Finding the biaxial strain in the (001) plane at which Si3GeSn2N8 (Pm) reaches a target density

The question here is at which biaxial strain in the (001) plane the density of Si3GeSn2N8 (Pm) reaches 4.64 g/cm³, within 0.01 g/cm³. Calculations with PET-OMat-S in UPET are used to answer it. Within this work, runs are possible at 0, +0.75, +1.5 and +2.25 % and at no other settings.

First, 0 % is tried, giving 4.69 g/cm³. It is known that stretching a crystal usually lowers its density. With the present value too high, the next run therefore uses +0.75 %, which yields 4.64 g/cm³. The search is complete after two runs, since +0.75 % gives 4.64 g/cm³, which meets the target.